We search for the biaxial strain in the (010) plane at which the volume per atom of CoPbH3 (Cmcm) reaches 11.974 Å³ within 0.030 Å³, computing each run with rVV10 in VASP. The setup permits runs at -1.2, 0, +1.2 and +2.4 %. No intermediate or further settings enter the calculation.

Starting at 0 %, we find 11.757 Å³. The current value is too low. Since stretching a crystal usually gives it more volume, the search moves to +2.4 %, which gives 12.188 Å³.

The last two runs define a line that meets the target at roughly +1.2 %. We take the nearest setting, +1.2 %, and get 11.962 Å³. This is close enough to the target of 11.974 Å³, and the protocol ends after three runs.

The table below lists all runs described above, in the order in which we make them.

```
strain (%),volume per atom (Å³)
0,11.757
2.4,12.188
1.2,11.962
```